## Target in-plane stress for ZrTiPb2O6 (Pmm2): search over the biaxial strain in the (001) plane

This section finds the biaxial strain in the (001) plane that gives ZrTiPb2O6 (Pmm2) an in-plane stress of -0.97 GPa. The tolerance is 0.20 GPa. SCAN calculations in VASP are used. The choice of setting is limited to -1, -0.5, +0.5 and +1 %.

First run: -1 %, giving -1.86 GPa. The value so far is too low. Since more stretching needs more tensile stress, the next setting is +0.5 %. It gives 0.90 GPa.

A straight line through the last two runs reaches the target at about -0.52 %. The nearest available setting is -0.5 %. It gives -0.99 GPa. This is within the tolerance, so the search ends.